Which of 9 crystals of space group Cm has a band gap of 2.01 eV, within 0.05 eV? Calculations with PBE0@PBE in GPAW 26.7.0, one candidate at a time, can find out. These values rest on structures that had already been relaxed with a different method, r2SCAN+D3(BJ). Each candidate comes with a known mean atomic mass, shown in the following table.

\begin{tabular}{lr}
\hline
candidate & mean atomic mass (u) \\
\hline
Ga8TeSe6S & 74.5 \\
W4SeS7 & 86.6 \\
BiSb3Te3Se3 & 119.4 \\
W4Se5S3 & 102.2 \\
Ga4Te3S & 86.7 \\
BiSbTe2Se & 133.0 \\
Ga2TeSe & 86.5 \\
Bi2As4Te8Se & 121.2 \\
Zr2Hf3SeS9 & 72.4 \\
\hline
\end{tabular}

Guided by earlier results for crystals of space group Cm, the search relies on the finding that those with a higher mean atomic mass mostly show a smaller band gap.

1. A calculation for Ga2TeSe opens the search and yields 2.38 eV.
2. Too high, then. Next is W4Se5S3, whose mean atomic mass of 102.2 u is higher, and it yields 2.04 eV.

Finally, W4Se5S3 hits the mark with 2.04 eV, and no further runs are needed.